The goal is a Debye temperature of 421.54 K, within 10.00 K. We test 8 crystals of space group R3 that contain silicon one by one, using SevenNet-0 in SevenNet.

Earlier calculations provide the following values of mean nearest-neighbour distance.

| candidate | mean nearest-neighbour distance (Å) |
|---|---|
| Co6PdPtSi8 | 2.34 |
| MgZnSi2O6 | 1.83 |
| Co3IrSi4 | 2.34 |
| Si4GeSn3 | 2.52 |
| Ni3RuSi4 | 2.38 |
| MgZnSiGeO6 | 1.87 |
| Co3IrSi3Ge | 2.34 |
| Cd2SiGeO6 | 1.91 |

This trend holds for crystals of space group R3 that contain silicon in earlier results: a larger mean nearest-neighbour distance mostly means a lower Debye temperature. It guides the next choice.

A first calculation, for MgZnSiGeO6, gives 597.89 K. Too high, so a crystal with a larger mean nearest-neighbour distance is tried: Co6PdPtSi8, at 2.34 Å, which gives 415.26 K. It meets the target within the tolerance. The search ends after two runs.